Matching a chosen refractive index within a set of crystals of space group Cm

Goal of this workflow: among 9 crystals of space group Cm, find one whose refractive index is within 0.050 of 3.005. The candidates are calculated one at a time in the unnamed code at the r2SCAN+D3(BJ) level. Each candidate's band gap is known from previous calculations and is listed below.

\begin{tabular}{lr}
\hline
candidate & band gap (eV) \\
\hline
ScGa2N3 & 2.7 \\
B2AsP & 1.2 \\
Be2IBr3 & 5.4 \\
AlGa2N3 & 3.1 \\
Ba2Sr2CaO5 & 2.9 \\
Be2I3Br & 4.6 \\
GaBP2 & 1.2 \\
Ca3NbVO8 & 4.0 \\
ScAlGa4N6 & 2.9 \\
\hline
\end{tabular}

Previous results for crystals of space group Cm show refractive index mostly decreasing as band gap increases, so the candidates are chosen with that in mind.

We start with ScAlGa4N6, which gives 2.323. That is too low, so we move to a crystal with a smaller band gap: B2AsP, at 1.2 eV. It gives 2.989. That meets the target: B2AsP gives 2.989. The search took two runs.